### Which of the crystals of three elements has the wanted band gap

The target is a band gap of 2.539 eV, within 0.090 eV, among 10 crystals of three elements. Each candidate's band gap is calculated in turn with r2SCAN0 in VASP 6.6.1. The structures used here were relaxed beforehand with r2SCAN+D3(BJ).

The table gives the known mean atomic mass of each candidate.

```
candidate  structure  mean atomic mass (u)
MgSnO2          Imma                  43.8
Ga2Se2S3        C2/m                  56.2
InPS4           I222                  45.7
AlPS4           I222                  31.0
BPS4            I222                  28.3
GaInSe2           Cm                  85.6
Ge3Bi2O9      P6_3/m                  55.7
GeSn2Se6       P-31m                  87.1
Hf2TiS6         C2/m                  66.4
MgSnO2          Pmm2                  43.8
```

For crystals of three elements, earlier results show a smaller band gap mostly in those with a higher mean atomic mass. The search follows this. The first candidate is AlPS4, with a band gap of 4.536 eV. Above the target. Hf2TiS6 has a higher mean atomic mass, 66.4 u, and gives 2.190 eV. The last two results give a linear estimate of about 61.1 u for the mean atomic mass. Among the remaining candidates, Ga2Se2S3 is nearest at 56.2 u. It gives 2.526 eV. So this crystal is the one that was wanted, and no further candidates need to be checked.